At what biaxial strain in the (0001) plane does the volume per atom of WMoTe2S2 (P-6m2) come to 22.04 Å³, within 0.05 Å³? To find out, we ran rVV10 calculations in VASP at several settings. The settings open to us are -1.6, -0.8, 0, +0.8 and +1.6 %, and no runs are possible in between.

A first run at -1.6 % comes out at 21.77 Å³.

Our current value is too low. Physics points the way here: stretching a crystal usually gives it more volume. Following that, we moved to -0.8 % and obtained 22.03 Å³.

This lies within the tolerance of the target, so the search ends here, after two runs.